There are 10 crystals that contain barium to choose from. We want one whose density is 5.8 g/cm³, within 0.1 g/cm³, and we calculate one candidate at a time with vdW-DF2 in SIESTA 5.4.2.

Each candidate comes with a known mean atomic mass, as listed here.

```json
[
  {"candidate": "Ba3Hf2SnO9 (P4/mmm)", "mean atomic mass (u)": 69},
  {"candidate": "BaSrHfNbO6 (Pmmm)", "mean atomic mass (u)": 59},
  {"candidate": "Ba3Ti2SnO9 (Pmm2)", "mean atomic mass (u)": 51},
  {"candidate": "Ba3Zr2SnO9 (P4/mmm)", "mean atomic mass (u)": 57},
  {"candidate": "BaSrZrHfO6 (Pmmm)", "mean atomic mass (u)": 59},
  {"candidate": "BaSrHfTiO6 (Pmm2)", "mean atomic mass (u)": 55},
  {"candidate": "Ba2TaBiO6 (Pmm2)", "mean atomic mass (u)": 76},
  {"candidate": "BaClF (P4/nmm)", "mean atomic mass (u)": 64},
  {"candidate": "Ba2TaBiO6 (R-3)", "mean atomic mass (u)": 76},
  {"candidate": "BaSrHf2O6 (Fm-3m)", "mean atomic mass (u)": 68}
]
```

For crystals that contain barium, earlier results suggest a pattern. Where the mean atomic mass is higher, the density is mostly higher as well. We let this guide the search.

The first candidate is Ba3Zr2SnO9, which gives 6.0 g/cm³.

Too high. To bring the value down, we move to a lower mean atomic mass. The next candidate is BaSrHfTiO6 with 55 u, and it gives 6.3 g/cm³.

With BaSrHfTiO6 we moved away from the target, not toward it. The mean atomic mass is a guide, not a rule, so the search continues. We are above the target, so the next crystal should have a lower mean atomic mass. Ba3Ti2SnO9 fits, with 51 u, and gives 5.8 g/cm³.

We are now within the tolerance, so this is the crystal the search was meant to find.